# Search over biaxial strain in the (0001) plane for a given volume per atom in MoTeSe (R3m)

This section looks for the biaxial strain in the (0001) plane at which the volume per atom of MoTeSe (R3m) is 22.211 Å³, within 0.040 Å³. All runs use PBE+D3(BJ) in GPAW. Calculations can be carried out only at the following settings: 0, +1, +2 and +3 %.

The first run, at 0 %, gives 21.637 Å³.

At this stage the value is too low. Given that stretching a crystal usually gives it more volume, +2 % is the setting to try next, and it gives 22.217 Å³. After two runs, the search ends at +2 %, where the result of 22.217 Å³ meets the target of 22.211 Å³.